Calculations with PBEsol in VASP 6.6.1 are used to find the thickness of a film with (110) faces for which MgSiN2 (I-42d) attains an electron affinity of 2.81 eV, to within 0.02 eV. The settings considered here are restricted to 4.9, 6.5, 8.2 and 9.8 Å.

The first run, at 6.5 Å, yields 2.92 eV. This value is too high, and a single run does not show in which direction to proceed, so a second run is made at 9.8 Å. It gives 2.73 eV. Since the target is bracketed by the runs at 6.5 Å and 9.8 Å, an intermediate setting, 8.2 Å, is chosen. It yields 2.82 eV. With this value, the target of 2.81 eV is met within the tolerance, so the search was ended after three runs.